# Crystals of space group Fdd2: a search by density

Among 14 crystals of space group Fdd2, which one has a density of 2.39 g/cm³, within 0.20 g/cm³? I find out with PBEsol calculations in VASP, one crystal at a time.

For each candidate I already have the mean atomic mass, shown in the table below.

```
candidate  mean atomic mass (u)
Sr2AlPd2                   83.0
LiFePO4                    22.5
NaLiH4N2                    7.7
LiAgH4N2                   18.4
Ca3P4                      34.9
Cs2Te                     131.1
NbVN2                      43.0
Ba2AlPd2                  102.9
Sb2O3                      58.3
AlGaRu                     65.9
La2AlPd2                  103.5
NaBiS2                     74.0
Au2S3                      98.0
NaBiTe2                   121.8
```

For crystals of space group Fdd2, a higher mean atomic mass has mostly gone with a higher density in earlier results, and this guides my choice.

The first candidate is NaLiH4N2, and its density comes out as 1.42 g/cm³.

The result is below the target. I therefore choose LiFePO4, with a higher mean atomic mass of 22.5 u, and get 3.66 g/cm³.

A straight line through the last two results puts the target at a mean atomic mass of about 14.1 u. Of the candidates left, LiAgH4N2 comes nearest (18.4 u), and it gives 2.46 g/cm³.

That fits 2.39 g/cm³ within the tolerance, and the search ends after three runs.